# Tuning the mean nearest-neighbour distance of AlP (wurtzite) by thickness of a film with (10-10) faces

Target: a mean nearest-neighbour distance of 2.346 Å for AlP (wurtzite), within 0.002 Å. Calculations with MACE-MPA-0 in MACE search over thickness of a film with (10-10) faces. Runs can be made at 6.7, 10, 13.4 and 16.7 Å and at no other settings.

At 10 Å, the result is 2.325 Å. One run cannot tell which way raises the value. A run at 13.4 Å gives 2.338 Å.

The last step went the right way but not far enough. At 16.7 Å, further on, the result is 2.346 Å. The result lies within tolerance, and the search is complete after three runs.